Using VASP with r2SCAN, we go through 8 crystals with the half-Heusler structure that contain phosphorus, one at a time, to find an effective electron mass of 0.976 mₑ within 0.030 mₑ. The table below lists the minimum direct gap for every candidate, taken from earlier calculations.

<table>
<tr><th>candidate</th><th>minimum direct gap (eV)</th></tr>
<tr><td>LuNiP</td><td>1.26</td></tr>
<tr><td>NbFeP</td><td>1.47</td></tr>
<tr><td>NbRuP</td><td>1.85</td></tr>
<tr><td>NaSrP</td><td>2.17</td></tr>
<tr><td>VFeP</td><td>1.27</td></tr>
<tr><td>ScNiP</td><td>1.40</td></tr>
<tr><td>ScPdP</td><td>1.23</td></tr>
<tr><td>TaRuP</td><td>1.86</td></tr>
</table>

For crystals with the half-Heusler structure that contain phosphorus, earlier results suggest a simple guide: a larger minimum direct gap usually comes with a smaller effective electron mass. First up is TaRuP. Its effective electron mass is 0.298 mₑ. That is too low, so the next candidate should have a smaller minimum direct gap: ScPdP, with 1.23 eV. It gives 0.976 mₑ. With this result within the tolerance, we have found our crystal after two runs in total.